Calculations with PET-OMat-S in UPET are used to determine the pressure at which the volume per atom of Sn3Pb5Se8 (P2/m) equals 26.71 Å³, within a tolerance of 0.30 Å³. Each run must use one of the following settings: 0, 1.5, 3 and 6 GPa.

The first run, at 1.5 GPa, gives 28.33 Å³. The value obtained so far is too high. Since pressure lowers the volume per atom, the next run uses 6 GPa, which gives 26.24 Å³. The runs at 1.5 GPa and 6 GPa fall on either side of the target, so we continue at 3 GPa and obtain 27.55 Å³. Since 3 GPa and 6 GPa are neighbouring settings whose results bracket the target of 26.71 Å³, and neither result is within the tolerance, no available setting satisfies the condition. The nearest result is 26.24 Å³, obtained with 6 GPa. By linear interpolation the target corresponds to about 4.9 GPa.